# The density of Y (hcp) as a function of pressure

We look for the pressure at which the density of Y (hcp) reaches 4.794 g/cm³, within 0.040 g/cm³, using PBE in VASP 6.6.1. Only the settings 0, 2, 4 and 8 GPa are available for runs.

Starting at 0 GPa, the calculation yields 4.498 g/cm³. The value so far is too low. Since pressure raises the density, the next run uses 2 GPa, which gives 4.710 g/cm³. That moved toward the target without reaching it. Further on, 8 GPa gives 5.279 g/cm³. The results at 2 GPa and 8 GPa enclose the target, so 4 GPa comes next and yields 4.910 g/cm³. Among the available settings, none meets 4.794 g/cm³ within the tolerance. The two neighbours 2 GPa and 4 GPa enclose it, with 2 GPa closest at 4.710 g/cm³. Linear interpolation between their results gives about 2.8 GPa.